Using MACE 0.3.16 with MACE-MPA-0, I went through 12 crystals that contain cadmium one at a time to find one with an elastic constant C11 of 268.52 GPa, within 9.00 GPa. The table lists the formation energy of each candidate, known from previous calculations.

| candidate | structure | formation energy (eV/atom) |
|---|---|---|
| Cd4SiSnO8 | I-4 | −1.6389 |
| In2Cd3O6 | R3m | −1.3810 |
| TiCdSeO2 | P4/mmm | −1.7041 |
| CdPbTe2 | R-3m | −0.3720 |
| ZrCdO3 | R3c | −2.5507 |
| NaCd3 | Fm-3m | −0.0868 |
| Mg4CdTeS4 | R3m | −1.1245 |
| HfCdSb2 | P3m1 | −0.0054 |
| Cd2PbS3 | P-3m1 | −0.5102 |
| ZnCd2N2 | I4/mmm | 0.4219 |
| BeCd3Se2S2 | P3m1 | −0.6068 |
| Cd3HgTe2S2 | P3m1 | −0.4339 |

The choice leans on earlier results for crystals that contain cadmium, where a higher formation energy has mostly meant a lower elastic constant C11.

Starting with NaCd3, the calculated elastic constant C11 is 29.62 GPa. Too low. Going to a lower formation energy, I picked ZrCdO3 (−2.5507 eV/atom), which gives 267.03 GPa. That is the one. Finished after two runs.